Ga2CuPSe2 (I-4m2): density against share of Se replaced by S

Which share of Se replaced by S gives Ga2CuPSe2 (I-4m2) a density of 4.903 g/cm³, within 0.040 g/cm³? This is found by calculation, with r2SCAN in the unnamed code. The choice is restricted to 0, 25, 50, 75 and 100 %.

First run at 75 %: the result is 4.524 g/cm³. Too low. The direction is not yet known, so a second run is made at 25 %. It gives 4.921 g/cm³. The result is within the tolerance. The search is complete after two runs.